Which of 13 crystals of two elements has an elastic constant C12 of 212.38 GPa, within 5.00 GPa? We calculate the elastic constant C12 one candidate at a time with r2SCAN in the unnamed plane-wave code.

For each candidate, the mean nearest-neighbour distance from earlier calculations is as follows.

```
candidate           mean nearest-neighbour distance (Å)
PbSe (rock salt)                                 3.0888
InAu (NiAs type)                                 2.8278
SnO2 (fluorite)                                  2.1941
YS (rock salt)                                   2.7632
CdO (wurtzite)                                   2.1903
TaN (rock salt)                                  2.1982
InBi (zinc blende)                               2.9257
CdS (zinc blende)                                2.5452
IrRu (P-3m1)                                     2.6578
LaS (rock salt)                                  2.9445
CeS (rock salt)                                  2.8430
PtBi (NiAs type)                                 2.8262
NbMo (CsCl type)                                 2.7877
```

Guiding the search is a trend seen earlier in crystals of two elements, whose members with a larger mean nearest-neighbour distance mostly show a lower elastic constant C12. Starting from NbMo, the calculated elastic constant C12 is 140.09 GPa. Since the result falls short, the next pick has a smaller mean nearest-neighbour distance: IrRu at 2.6578 Å, yielding 214.64 GPa. With this result, the crystal that was looked for is found after two runs.